Finding a crystal with a chosen maximum gap near the Fermi level among point defects in crystals that contain titanium

Here we ask which of 8 point defects in crystals that contain titanium comes within 0.050 eV of a maximum gap near the Fermi level of 2.499 eV. Calculations with PBE in SIESTA are run for one candidate after another.

The table below gives the distance to the site's neighbours for each candidate, taken from earlier calculations.

\begin{tabular}{lrrr}
\hline
candidate & crystal structure & defect & mean distance to neighbours (Å) \\
\hline
TiCdCl6 & – & Hf-doped, sheet, cell of 32 atoms & 2.471 \\
Ba2TiSnO6 & P4mm & 8.33\% F & 2.289 \\
TiO2 & Fd-3m & Ge-doped, cell of 24 atoms & 1.770 \\
ZrTiO4 & I-4m2 & Nb-doped, cell of 30 atoms & 2.016 \\
SrTiO3 & P4/mmm & Y-doped, +1\% biaxial strain in the (001) plane, cell of 30 atoms & 2.733 \\
TiSiO4 & Cmmm & 12.5\% F & 2.091 \\
TiGeSn2Se8 & P-4 & In-doped, cell of 24 atoms & 2.650 \\
TiSi2O6 & C2 & Ag-doped, cell of 36 atoms & 2.014 \\
\hline
\end{tabular}

Earlier results for point defects in crystals that contain titanium show that those with a larger distance to the site's neighbours mostly have a smaller maximum gap near the Fermi level. We use this to guide the choice among the candidates.

We begin with Ba2TiSnO6 with 8.33% F, which gives 1.438 eV.

Too low. The next candidate should have a smaller distance to the site's neighbours, so we pick Ag-doped TiSi2O6, with 2.014 Å, and get 2.695 eV.

A linear estimate from the last two results suggests a distance to the site's neighbours of roughly 2.057 Å. TiSiO4 with 12.5% F, with 2.091 Å, is the nearest candidate left, and its result is 1.507 eV.

Drawing a straight line through the last two results, we expect the target near a distance to the site's neighbours of 2.027 Å. The closest remaining candidate is Nb-doped ZrTiO4, at 2.016 Å, which gives 2.490 eV.

This is the crystal we were looking for.